The aim is to find the share of Sb replaced by P at which Al2InBSb4 (Pmm2) attains a volume per atom of 22.201 Å³, to within 0.400 Å³. Calculations with SevenNet-0 in SevenNet provide the answer. We restrict the runs to 0, 25, 50, 75 and 100 %, and no intermediate settings are computed.

The first run, at 75 %, gives 21.291 Å³. The first value is too low, but the way up is not yet clear. A run at 100 % gives 19.273 Å³. Since the last step points in the wrong direction, the search switches to 25 % on the other side. It gives 25.489 Å³. The target sits between the values at 25 % and 75 %. The intermediate setting 50 % gives 23.061 Å³. Neither 50 % nor 75 % brings the result within the tolerance, although the target of 22.201 Å³ lies between their values. The search therefore reports 50 % as the closest, with 23.061 Å³, and estimates from a straight line between the two that the target lies at about 62 %.